The task is to find the pressure at which BN (zinc blende) has a volume per atom of 5.81 Å³, to within 0.01 Å³. The volume per atom is calculated with PBE+D3 in GPAW 26.7.0. Runs are possible at 0, 2, 4 and 6 GPa and at no other setting.

The search begins with a run at 0 GPa, which gives 5.90 Å³. It is known that pressure lowers the volume per atom. Since the value so far is too high, this points the search toward 2 GPa, and that setting gives 5.87 Å³.

From a straight line through the two latest points, the target should be near 6.0 GPa. At 6 GPa, the nearest possible setting, we get 5.81 Å³. This meets the target of 5.81 Å³ within the tolerance, and the search ends.